# Matching a prescribed band gap within a set of crystals that contain bismuth

To find which of 10 crystals that contain bismuth reaches a band gap of 1.695 eV within 0.070 eV, the candidates are calculated one by one with LDA in GPAW. Structural relaxation had already been done with r2SCAN, and the calculations use those structures.

Already known for all candidates, the mean atomic mass is collected in the table below.

| candidate | mean atomic mass (u) |
|---|---|
| InCu2Au2Bi (I4mm) | 140.8 |
| Ta4Fe4Bi3Sb (P-43m) | 141.3 |
| Zn6Bi3As (R-3m) | 109.4 |
| NaTi2BiO6 (P4/mmm) | 42.4 |
| TiRuBi2O6 (C2/m) | 66.3 |
| In2BiSb (P-4m2) | 140.1 |
| Na3BiO4 (P2/c) | 42.7 |
| Ni2SnBi (P-6m2) | 111.3 |
| NaSn2BiO6 (P4/mmm) | 56.5 |
| CuBiS2 (R-3m) | 84.2 |

Earlier results for crystals that contain bismuth show that those with a higher mean atomic mass mostly have a smaller band gap. This guides the choice among the candidates. For InCu2Au2Bi, the first candidate, the band gap comes out as 0.000 eV. The result is too low, so the next candidate should have a lower mean atomic mass: NaSn2BiO6, at 56.5 u, which gives 1.728 eV. Since the result is close enough to the target of 1.695 eV, this is the crystal sought, found after two runs.